The mean nearest-neighbour distance of Al4GaAsP4 (R3m) is calculated at several values of pressure with r2SCAN in the unnamed plane-wave code, until it reaches 2.325 Å to within 0.003 Å. Results can only be obtained for 0, 2, 4, 6 and 8 GPa.

A first run at 0 GPa yields 2.376 Å.

At this stage the result is too high. It is known that pressure usually brings the atoms closer together, so the search moved to 4 GPa, which gave 2.344 Å.

A linear estimate from the last two runs puts the target at roughly 6.4 GPa. The closest setting available is 6 GPa, and it gives 2.330 Å.

The last step went the right way but not far enough, so the next run is at 8 GPa. It gives 2.316 Å.

Neither 6 GPa nor 8 GPa gives a result within the tolerance, although the target, 2.325 Å, lies between them. The closer of the pair is 6 GPa, at 2.330 Å. Interpolating linearly between them gives an estimate of about 6.7 GPa.